**Which of the crystals of space group Pmm2 has the wanted volume per atom**

The aim is to identify, among 8 crystals of space group Pmm2, a crystal with a volume per atom of 22.30 Å³ within 0.50 Å³, calculating the volume per atom of one candidate after another with PBEsol in GPAW 26.7.0. The candidates are listed below together with their known mean atomic mass.

\begin{tabular}{lr}
\hline
candidate & mean atomic mass (u) \\
\hline
Be3BiP & 53 \\
AlCu6Ge & 60 \\
Cd4TeSeS2 & 90 \\
TiTlSeO & 87 \\
SnPbSeS & 109 \\
ZrHfTeO3 & 74 \\
Al5NiRh2 & 50 \\
Ti2NbVSi4 & 44 \\
\hline
\end{tabular}

Earlier results for crystals of space group Pmm2 point to a tendency for the volume per atom to be larger when the mean atomic mass is higher, and the search makes use of this.

The crystal Be3BiP comes first, and its volume per atom turns out to be 16.15 Å³. As the result is too low, the search moves to a higher mean atomic mass and takes TiTlSeO (87 u), which comes out at 22.16 Å³. This result lies within the tolerance, and the crystal is the one sought.